Finding the biaxial strain in the (0001) plane that gives Ti2CN (R-3m) a target mean nearest-neighbour distance

We look for the biaxial strain in the (0001) plane that brings the mean nearest-neighbour distance of Ti2CN (R-3m) to 2.1319 Å, with a tolerance of 0.0010 Å. Each run uses LDA in VASP. For this task, you pick your runs from 0, +0.75, +1.5 and +2.25 % and from nothing else.

A first calculation at 0 % gives 2.1093 Å.
So far the result is too low. We know that stretching a crystal usually moves its atoms apart. This tells us which side to search, and the next run uses +1.5 %, which gives 2.1247 Å.
A straight line through the two latest points meets the target at roughly +2.20 %. At +2.25 %, the nearest setting, the result is 2.1325 Å.
The value is within the tolerance, and the search ends after three runs.